This brief seeks the biaxial strain in the (0001) plane that brings the density of GaIn3P4 (R3m) to 4.809 g/cm³ within 0.008 g/cm³, using PBEsol in VASP. Only the following settings can be calculated: -2.4, -1.6, -0.8 and 0 %.

A first run at −1.6 % yields 4.749 g/cm³. Current value: too low. As stretching a crystal usually lowers its density, the search turns to −2.4 %, which returns 4.804 g/cm³. That meets the target of 4.809 g/cm³ within the tolerance, and the search stops after two runs.